Which of 11 films with (11-20) faces has an ionisation energy of 7.11 eV, within 0.09 eV? To find out, we run PBE0@PBE calculations in GPAW, one candidate per run. One thing to keep in mind is that the structures were relaxed beforehand with a different method, PBE. Earlier calculations have the band gap for all the candidates, listed below.

| candidate | crystal structure | film | band gap (eV) |
|---|---|---|---|
| CdZnS2(11-20) | R3m | 6.0 Å | 3.73 |
| SrCaTeS(11-20) | R3m | 8.8 Å | 3.49 |
| ZnCd2SeS2(11-20) | P3m1 | 4.1 Å | 3.86 |
| CsMgHCl2(11-20) | – | 7 Å, H at the surface | 5.89 |
| Al2InSb3(11-20) | P3m1 | 6.7 Å | 1.29 |
| CaCd2As2(11-20) | P-3m1 | 6.7 Å | 1.34 |
| AlH3(11-20) | R-3c | 4.5 Å | 4.83 |
| AlGaInN3(11-20) | P3m1 | 9.9 Å | 2.61 |
| AlGaInP3(11-20) | P3m1 | 6.0 Å | 1.97 |
| Na2TaNbO6(11-20) | R-3 | 11.1 Å | 5.37 |
| SiSnC2(11-20) | P3m1 | 6.7 Å | 2.14 |

Going by earlier results for films with (11-20) faces, those whose band gap is larger mostly have an ionisation energy that is higher. That steers the next pick.

The search opens with CaCd2As2(11-20), with an ionisation energy of 5.05 eV. This undershoots. The search turns to AlH3(11-20), whose band gap is larger at 4.83 eV. The result is 7.46 eV. If the change between the last two results were linear, the target would sit at a band gap of about 4.32 eV. Among those left, ZnCd2SeS2(11-20) is closest at 3.86 eV. It gives 7.05 eV. That matches 7.11 eV, so the search ends here after three runs.